# Which share of N replaced by O gives Y2Sc3N5 (R-3m) the lattice parameter c we want?

Calculations with r2SCAN, run in the unnamed code, are used here to find the share of N replaced by O that brings the lattice parameter c of Y2Sc3N5 (R-3m) to 40.377 Å within 0.002 Å. The search is confined to 0, 2.86, 5 and 20 %, as these are the only settings at which runs can be made.

Starting at 20 %, the calculation gives 40.332 Å.

With the first run at a limit of the range and its value too low, the remaining candidates all lie on one side. Trying 2.86 % next gives 40.364 Å.

Closer, but not close enough. Pushing on to 0 % gives 40.376 Å.

With that, the target of 40.377 Å is met within the tolerance after three runs.